# The biaxial strain in the (001) plane at which Ga2In2AsP3 (Pm) reaches the wanted minimum direct gap

The minimum direct gap of Ga2In2AsP3 (Pm) should come to 1.01 eV, within 0.01 eV. I searched for the biaxial strain in the (001) plane that does this, using HSE06@PBE in GPAW. I didn't relax the structures with the method used here. They had been relaxed with r2SCAN beforehand. The calculations can only be done at -0.75, 0, +0.75 and +1.5 %, so those are the values to pick from.

At +0.75 %, the result was 0.90 eV.
That is too low. One run doesn't tell which way to go, so I ran a second one at +1.5 %. It gave 0.84 eV.
From the last two runs, a linear estimate gives roughly -0.62 %. So I ran -0.75 %, the nearest setting. That gave 1.01 eV.
This lies within the tolerance of the target. The search took three runs.